This section searches 13 crystals of two elements for a maximum atomic spin moment of 1.827 μB within 0.100 μB. Each candidate is calculated in turn with PBEsol+SOC in VASP. For the structures, we rely on a prior relaxation with PBEsol.

Earlier calculations give the density of states near the Fermi level of each candidate, as the following table lists.

```
candidate   structure  DOS within 0.2 eV of the Fermi level (states/eV per atom)
FeNi3      Cu3Au type                                                        0.8
FeSn           P6/mmm                                                        0.9
MnS          wurtzite                                                        0.5
CoSb           P6/mmm                                                        0.8
VCo2             Immm                                                        1.4
CeSi             Pnma                                                        3.4
AlNi3      Cu3Au type                                                        0.9
GaFe3        P6_3/mmc                                                        0.8
Co3Pt2          P-3m1                                                        1.0
Fe3Sn        P6_3/mmc                                                        0.7
InCo2            C2/m                                                        1.1
InNi3        P6_3/mmc                                                        1.1
VPd3           I4/mmm                                                        0.8
```

Earlier results establish a rule that holds for crystals of two elements: as the density of states near the Fermi level rises, the maximum atomic spin moment mostly falls. This rule steers the search. Our first calculation, for CeSi, gives a maximum atomic spin moment of 0.381 μB. To bring the result up, we take a crystal with a lower density of states near the Fermi level, namely VCo2 at 1.4 states/eV per atom. Its result is 0.769 μB. We continue with FeNi3, whose density of states near the Fermi level is lower at 0.8 states/eV per atom, because the last result is too low. This yields 2.847 μB. To bring the result down, we take a crystal with a higher density of states near the Fermi level, namely InCo2 at 1.1 states/eV per atom. Its result is 1.578 μB. Drawing a straight line through the two latest results, we expect the target at a density of states near the Fermi level of about 1.0 states/eV per atom. We take Co3Pt2, at 1.0 states/eV per atom the closest left, and obtain 1.812 μB. This crystal is the one the search looks for, so it ends here.